Finding the strain along [001] under uniaxial stress at which Si8GeC3 (Cm) reaches a target volume per atom

At what strain along [001] under uniaxial stress does Si8GeC3 (Cm) reach a volume per atom of 16.24 Å³, within 0.01 Å³? Calculations with PBE in GPAW can answer that, as follows. The set of settings is fixed at -1, 0, +1 and +2 %, and runs outside that set are not possible.

Starting at 0 %, the calculation gives 16.34 Å³.
Here it helps to recall that stretching a crystal usually gives it more volume. The value is currently too high, so the next run uses -1 % and gives 16.24 Å³.
That counts as a match for the target, and the search is finished after two runs.